Search among crystals that contain indium for a crystal with a set elastic constant C12

It is to be found which of 12 crystals that contain indium reaches an elastic constant C12 of 141.29 GPa to within 4.00 GPa. For this, SevenNet-0 calculations in SevenNet 0.13.0 are run on one candidate at a time. Below, the candidates are listed together with their formation energy, known from earlier calculations.

| candidate | structure | formation energy (eV/atom) |
|---|---|---|
| ScInO3 | R3c | −2.56 |
| LiLa3In4 | I4mm | −0.50 |
| KInIr | half-Heusler | 0.49 |
| CaIn2AsP | P6_3mc | −0.60 |
| InAuPdSn | P3m1 | −0.38 |
| KIn2AgSe2 | P-3m1 | −0.57 |
| In2TeO | R-3m | −0.46 |
| ErNbInC | P6_3mc | −0.49 |
| Li2InCd | Heusler | −0.29 |
| AlInCu2O4 | R-3m | −1.54 |
| In3AsO6 | R3 | −1.38 |
| In4CdSb4S | R3m | −0.20 |

For crystals that contain indium, it is known from earlier results that a higher formation energy mostly goes with a lower elastic constant C12. Candidates are chosen with this in mind.

A first calculation was made for In2TeO, giving 110.67 GPa.

To bring the result up, a candidate with a lower formation energy is needed. The next calculation is for In3AsO6, with a formation energy of −1.38 eV/atom, and gives 121.55 GPa.

The value is too low. The search moves to a lower formation energy. For AlInCu2O4, with −1.54 eV/atom, the result is 84.89 GPa.

With AlInCu2O4, the result moved in the wrong direction, contrary to the rule of thumb. The formation energy alone is evidently not decisive, and the search was carried on. Since the result was too low, ScInO3 was chosen next for its lower formation energy of −2.56 eV/atom. A value of 140.15 GPa was obtained.

Since this crystal meets the target, it is taken as the result of the search, which required four runs.